The aim is the biaxial strain in the (100) plane at which Fe2CoNi (P2/m) has a volume per atom of 11.903 Å³, to within 0.020 Å³. Calculations use PBE in GPAW. The choice is limited to 0, +0.8, +1.6 and +2.4 %, since calculations are possible at these settings and at no others.

At +1.6 %, the first calculation gives 11.767 Å³. It is known that stretching a crystal usually gives it more volume. Because the current value is too low, the next run used +2.4 % and obtained 11.905 Å³. This is within the tolerance. The search is complete after two runs. By interpolation between runs, the exact value 11.903 Å³ corresponds to about +2.388 %.